Which of 9 crystals that contain scandium has a minimum direct gap of 3.707 eV, within 0.100 eV? The minimum direct gap is calculated with PBEsol in VASP, one candidate at a time.

For each candidate the formation energy is already known from earlier calculations:

| candidate | structure | formation energy (eV/atom) |
|---|---|---|
| ScAlGa4In2S12 | P1 | -0.78 |
| ScAlGaN3 | I4mm | -1.14 |
| Sc2AlN3 | I-4m2 | -1.57 |
| RbScO2 | P6_3/mmc | -2.50 |
| ScGaN2 | Pmn2_1 | -1.15 |
| ScGa2InN4 | P4mm | -0.52 |
| KScHf2O6 | Amm2 | -3.22 |
| LiScZr2O6 | C2/m | -3.16 |
| LiScO2 | P4_12_12 | -2.92 |

For crystals that contain scandium, earlier results show that formation energy and minimum direct gap mostly move in opposite directions: a higher formation energy usually means a smaller minimum direct gap. The choice follows from this.

First, RbScO2 is calculated. The result is 1.093 eV. To bring the value up, we pick a crystal whose formation energy is lower: KScHf2O6, at -3.22 eV/atom. The result is 3.710 eV. This is the crystal we were looking for, so the search ends here.